Here we have 8 crystals of space group P4/nmm, and we look for one with a band gap of 4.0 eV, within 0.1 eV. The band gap is calculated for one candidate at a time with r2SCAN+D3(BJ)-ATM in the unnamed code.

The table below lists the mean nearest-neighbour distance for each candidate, taken from earlier calculations.

```
candidate   mean nearest-neighbour distance (Å)
ZrSO                                     2.3737
CaBiS2F                                  2.5016
Cu2Ag3                                   2.6596
BaSrZrHfO6                               2.2452
NbW                                      2.7682
TiCu                                     2.5699
NbSiAs                                   2.6026
MgSnO2                                   2.0447
```

Here is a helpful pattern from earlier results: among crystals of space group P4/nmm, the band gap mostly falls as the mean nearest-neighbour distance rises. So we let the mean nearest-neighbour distance guide our choice. We start with Cu2Ag3. Its band gap comes out as 0.0 eV. We are below the target, which points to a smaller mean nearest-neighbour distance. The next candidate is BaSrZrHfO6, with a mean nearest-neighbour distance of 2.2452 Å, and it gives 4.0 eV. So this is the crystal we were looking for, and the search stops here after two runs.